Exercise: the biaxial strain in the (001) plane that gives Al6PN5 (Cm) a chosen minimum direct gap

Find the biaxial strain in the (001) plane at which Al6PN5 (Cm) has a minimum direct gap of 1.31 eV, within 0.01 eV. The runs use HSE06@PBE in GPAW. A separate method, PBE, was used to relax the structures first. The available settings are limited to -3, -2, -1 and 0 %.

At 0 %, the first run gives 1.58 eV. Since the first run sat at the end of the range and came out too high, the search can move in one direction only. Step: −2 %, giving 1.41 eV. A straight line through the last two runs reaches the target at about −3.2 %. The nearest available setting is −3 %, which gives 1.31 eV. This matches 1.31 eV within the tolerance, which ends the search.